The task is to identify, among 13 crystals of space group Cmmm, a crystal whose density equals 6.989 g/cm³ within 0.200 g/cm³. Calculations are performed with PET-OMat-S in UPET for one candidate at a time.

The following table lists the mean atomic mass of each candidate, which is already known.

\begin{tabular}{lr}
\hline
candidate & mean atomic mass (u) \\
\hline
YNiPb3 & 153.84 \\
TiVO4 & 27.13 \\
MnNi7 & 58.22 \\
YSc3InN5 & 40.86 \\
Nb3MoO8 & 41.89 \\
Pt7Ir & 194.72 \\
HfTiO4 & 48.39 \\
Fe2CoSn3 & 87.79 \\
LaNi2Cu3 & 74.49 \\
NbVSi2 & 50.00 \\
Y2MgNiAu & 91.56 \\
YNiGe3 & 73.10 \\
Al3Pt & 69.01 \\
\hline
\end{tabular}

Earlier results for crystals of space group Cmmm show that those with a higher mean atomic mass mostly also have a higher density, and this guides the choice of the next candidate.

For Pt7Ir, with which the search opens, the result is 20.887 g/cm³.

Because the last result is too high, we move to YSc3InN5, whose mean atomic mass of 40.86 u is lower. The calculation yields 5.404 g/cm³.

The straight line through the last two results hits the target near 56.61 u in mean atomic mass. Of the crystals left, MnNi7 is nearest, with 58.22 u. It comes out at 8.774 g/cm³.

From the last two results on a straight line, the target lies at about 49.02 u in mean atomic mass. The run on HfTiO4 (48.39 u) gives 6.876 g/cm³.

Since the value falls inside the tolerance, the search ends here with this crystal as the one sought.